Which pressure gives Hf2GeSnO8 (Immm) the wanted minimum direct gap

The question for Hf2GeSnO8 (Immm) is which pressure gives a minimum direct gap of 4.11 eV within 0.01 eV. Runs with HSE06@PBE in GPAW settle it. Structures used here come from earlier relaxations with PBEsol. Runs are possible only at 0, 2.5, 5, 7.5 and 10 GPa, so the answer is limited to these settings.

At 2.5 GPa, the first result is 3.89 eV.

Too low, but a single run does not tell us the direction. At 7.5 GPa the result is 4.03 eV.

A straight line through the last two runs reaches the target at about 10.4 GPa. The nearest available setting is 10 GPa, which gives 4.10 eV.

This is within the tolerance, so the search stops here.